Which of 12 crystals that contain aluminium has a shear modulus of 35.1 GPa, within 4.0 GPa? The shear modulus is calculated with PET-OMAD-S in UPET 0.3.1 for one candidate at a time.

Earlier calculations provide the formation energy for all candidates. These values are collected below.

| candidate | structure | formation energy (eV/atom) |
|---|---|---|
| Al4Cu11Ag | P-4m2 | −0.1721 |
| Sc2AlGaB2N6 | Cm | −1.0844 |
| Y2ScAlN4 | R3m | −1.6625 |
| Al6As5P | P3m1 | −0.4494 |
| Al3Ga5As5N3 | P3m1 | −0.2573 |
| AlGa3Sb4 | R3m | −0.1216 |
| NbAlIr2 | P4/mmm | −0.7581 |
| NbAl2Ru3 | P4/mmm | −0.6017 |
| AlGa4As2P3 | Cm | −0.3917 |
| AlGaAu | half-Heusler | −0.3400 |
| Al2CdPt | P-3m1 | −0.4055 |
| InAlSb2 | P-4m2 | −0.0891 |

Among crystals that contain aluminium, a higher formation energy mostly goes with a smaller value of shear modulus, according to earlier results. The search makes use of this.

First, AlGa3Sb4 is calculated, giving a shear modulus of 27.0 GPa. To raise the value, the next candidate is Al3Ga5As5N3, with a lower formation energy of −0.2573 eV/atom. Its result is 36.6 GPa. With this result the search for a crystal matching 35.1 GPa is complete.